Which biaxial strain in the (0001) plane brings the band gap of SiO2 (P3_121) to 6.691 eV? We accept results within 0.020 eV. Each run is done with GPAW at the r2SCAN level. We did not relax the structures again here. They had already been relaxed with PBEsol. Only the settings -2.4, -1.2, 0, +1.2 and +2.4 % are available for runs.

At 0 %, the first calculation gives 6.547 eV.

The value is below the target. To find the direction, a second run is made at +2.4 %. The result is 6.391 eV.

Drawing a straight line through the last two results gives about −2.2 %. The next run is at −2.4 %, the nearest option. The result is 6.701 eV.

This value is close enough to the target of 6.691 eV. The search took three runs.